A target minimum direct gap among crystals of space group Cm

The task: find one of 10 crystals of space group Cm whose minimum direct gap is 4.51 eV, within 0.07 eV. We calculate candidates one by one with HSE06 in VASP 6.6.1. We take the structures as relaxed with PBEsol. The table gives the known mean atomic mass of each candidate.

| candidate | mean atomic mass (u) |
|---|---|
| CdHg2Se3 | 125 |
| CdHg2Te3 | 149 |
| Na2HgSnSe3S | 79 |
| In2AsP | 84 |
| Bi4Te3S3 | 131 |
| Si4Ge5Sn | 59 |
| ScInN2 | 47 |
| AlIn3As2P2 | 73 |
| CdHg2S3 | 102 |
| HfTi3O8 | 38 |

Among crystals of space group Cm, a higher mean atomic mass mostly goes with a smaller minimum direct gap, as earlier results show. This guides our next pick.

The first candidate is In2AsP. Its minimum direct gap comes out as 0.87 eV.

The result lies below the target. The next candidate needs a lower mean atomic mass. We take HfTi3O8 (38 u) and get 4.56 eV.

That matches the target of 4.51 eV, and we stop here after two runs.